Crystals with the bcc structure: search for a prescribed density of states at the Fermi level

The aim is to identify which of 9 crystals with the bcc structure has a density of states at the Fermi level of 1.95 states/eV per atom, within 0.06 states/eV per atom. The density of states at the Fermi level is calculated for one candidate at a time, using PBEsol in GPAW. The mean nearest-neighbour distance of each candidate is known from earlier calculations and is listed below.

| candidate | mean nearest-neighbour distance (Å) |
|---|---|
| Ru | 2.6137 |
| Mn | 2.3878 |
| In | 3.2123 |
| Ni | 2.3892 |
| Ta | 2.8435 |
| Ti | 2.7777 |
| Ag | 2.7927 |
| Nb | 2.8304 |
| Fe | 2.4271 |

Previous calculations on crystals with the bcc structure show a tendency for the density of states at the Fermi level to be lower when the mean nearest-neighbour distance is larger. This tendency informs the choice of the next candidate.

For In, the first crystal considered, the calculation gives 0.46 states/eV per atom. The value lies below the target. The search therefore moves to Ru, whose mean nearest-neighbour distance of 2.6137 Å is smaller, and obtains 1.95 states/eV per atom. With 1.95 states/eV per atom, Ru satisfies the target, and no further candidates need to be calculated.